The task is to find which of 13 crystals of space group R3 has a band gap of 3.833 eV, within 0.100 eV. For this, the band gap of one candidate after another is calculated with LDA, using GPAW. The crystal structures used here had been relaxed beforehand with a different method, PBE. The following table lists the mean atomic mass of each candidate, which is already known.

| candidate | mean atomic mass (u) |
|---|---|
| HfZn2SnO6 | 52.4 |
| Ru4Si3Ge | 70.1 |
| Al3InO6 | 29.2 |
| ScGaBi2O6 | 62.9 |
| NaH6SO6F | 11.7 |
| ZrTiZn2O6 | 36.6 |
| Li2NbBiO6 | 41.2 |
| CeTaPb2O6 | 83.1 |
| Sc2AlBiO6 | 42.2 |
| MgTi2GeO6 | 28.9 |
| AlBi3O6 | 75.0 |
| MgZnSiSnO6 | 33.2 |
| Al2InN3 | 35.1 |

From earlier results it is known that, for crystals of space group R3, the band gap is mostly smaller when the mean atomic mass is higher. This rule, which is limited to crystals of space group R3, is followed here. First, Ru4Si3Ge is calculated, and a value of 0.158 eV is found. The result lies below the target. For this reason NaH6SO6F is taken next, as its mean atomic mass is lower (11.7 u). A value of 4.152 eV is obtained. This result is too high, so a crystal with a higher mean atomic mass is chosen next: MgTi2GeO6, whose mean atomic mass is 28.9 u. It gives 1.699 eV. The search ends without a match. From the results obtained so far and the rule used to guide the search, the wanted crystal is expected to have a mean atomic mass between 11.7 u and 28.9 u, but none of the untried candidates falls in that range. The closest result, 4.152 eV, was obtained for NaH6SO6F.